The aim here is to find the pressure that gives ZnGaTlO4 (R3m) a volume per atom of 12.110 Å³, within 0.020 Å³. I ran the calculations with PET-MAD-S 1.6 in UPET. The available settings are 0, 1.5, 3 and 4.5 GPa. No runs are possible between or beyond these values.

At 0 GPa, the first run gave 12.220 Å³. The value so far is too high. Since pressure lowers the volume per atom, I moved to 1.5 GPa, which gave 12.109 Å³. Since this lies within the tolerance, no further runs were needed. The search took two runs in total.